Which of 12 crystals of space group Immm that contain germanium has a formation energy of -0.777 eV/atom, within 0.080 eV/atom? To find out, we calculate the formation energy of one candidate after another with PBE in VASP.

For each candidate, the volume per atom is already known from previous calculations. The values are:

| candidate | volume per atom (Å³) |
|---|---|
| SiGe2SnO8 | 10.06 |
| Ta2SiGe | 16.44 |
| ZrTiGe2O8 | 10.88 |
| ZrTiGe2Se8 | 24.79 |
| Ge2SnTe3 | 29.11 |
| Pr3Ni4Ge4 | 19.00 |
| ZrTiGe2S8 | 20.86 |
| HfGeSn2O8 | 11.97 |
| Sc3Fe4Ge4 | 15.67 |
| ZrTaGe2 | 18.17 |
| Er3Cr4Ge4 | 18.38 |
| Sc3Ni4Ge4 | 15.23 |

Since earlier results for crystals of space group Immm that contain germanium show that a larger volume per atom mostly goes with a higher formation energy, the volume per atom serves as a guide in this search. A first calculation, for ZrTiGe2Se8, yields -0.501 eV/atom. This is too high, so a crystal with a smaller volume per atom is next: Pr3Ni4Ge4, whose volume per atom is 19.00 Å³. It gives -0.701 eV/atom. It matches the target of -0.777 eV/atom within the tolerance, and the search stops after two runs.